Out of 16 crystals of two elements, I want one whose transverse speed of sound comes to 3.367 km/s within 0.100 km/s. The calculations use MEAM in LAMMPS, and I do them for one candidate at a time. The table below gives the known mean atomic mass of each candidate.

```json
[
  {"candidate": "AlN (wurtzite)", "mean atomic mass (u)": 20.49},
  {"candidate": "NiCu (P4/mmm)", "mean atomic mass (u)": 61.12},
  {"candidate": "FePd (R-3m)", "mean atomic mass (u)": 81.13},
  {"candidate": "Co2Cu (P-3m1)", "mean atomic mass (u)": 60.47},
  {"candidate": "Co4Pd (I4/mmm)", "mean atomic mass (u)": 68.43},
  {"candidate": "Mg5Al3 (Amm2)", "mean atomic mass (u)": 25.31},
  {"candidate": "MnCo3 (C2/m)", "mean atomic mass (u)": 57.93},
  {"candidate": "Co7Cu (C2/m)", "mean atomic mass (u)": 59.51},
  {"candidate": "FeNi3 (Cu3Au type)", "mean atomic mass (u)": 57.98},
  {"candidate": "AlPd8 (I4/mmm)", "mean atomic mass (u)": 97.59},
  {"candidate": "Si7C (P-43m)", "mean atomic mass (u)": 26.08},
  {"candidate": "CoNi4 (I4/m)", "mean atomic mass (u)": 58.74},
  {"candidate": "Pd8Mo (I4/mmm)", "mean atomic mass (u)": 105.26},
  {"candidate": "Fe5Ni (C2/m)", "mean atomic mass (u)": 56.32},
  {"candidate": "CoPt7 (Fm-3m)", "mean atomic mass (u)": 178.06},
  {"candidate": "Cu4Pt (Immm)", "mean atomic mass (u)": 89.85}
]
```

Earlier results for crystals of two elements show that those with a higher mean atomic mass mostly have a lower transverse speed of sound. This relation guides the choice among the candidates.

The first calculation, for Si7C, gives a transverse speed of sound of 5.174 km/s.

Since the result is above the target, I picked a crystal with a higher mean atomic mass: Pd8Mo, at 105.26 u. It gives 2.170 km/s.

A straight line through the last two results puts the target at a mean atomic mass of about 73.71 u. Of the remaining candidates, Co4Pd comes nearest (68.43 u), and it gives 3.308 km/s.

This is the crystal I was looking for, so the search ends here.